Target: a density of 6.527 g/cm³ for LiLaHfTiO6 (F-43m), with a tolerance of 0.010 g/cm³. We vary the pressure and calculate each case with r2SCAN in VASP. Any run has to use one of 0, 2.5, 5 and 10 GPa. Settings in between are not available.

At 0 GPa the result is 6.233 g/cm³.

The value so far is too low. Since pressure raises the density, the next setting to try is 2.5 GPa, and it gives 6.311 g/cm³.

Drawing a line through the last two points puts the target near 9.4 GPa. We take 10 GPa, the closest option, and get 6.530 g/cm³.

The result matches 6.527 g/cm³ within the tolerance, which ends the search after three runs.